# How the pressure can be chosen to give Ti2PtMoSi4 (Pm) a set lattice parameter c

We now ask at which pressure the lattice parameter c of Ti2PtMoSi4 (Pm) reaches 6.68 Å, to within 0.03 Å, and we answer this with calculations using PBEsol in the unnamed plane-wave code. Here the choice is limited: a run can be performed at 0, 4, 8 and 16 GPa, and at no other setting.

The first run, at 16 GPa, gives 6.06 Å.

We know that pressure usually shortens the lattice parameters. With the current value too low, this points us toward 4 GPa, and the run there gives 6.75 Å.

The target now lies between the results at 4 GPa and 16 GPa, so we try 8 GPa, which lies between them. It gives 6.68 Å.

This meets the target of 6.68 Å within the tolerance, which brings the search to an end.

For reference, the runs discussed above are gathered in the following table in the order in which they were made.

| pressure (GPa) | c (Å) |
|---|---|
| 16 | 6.06 |
| 4 | 6.75 |
| 8 | 6.68 |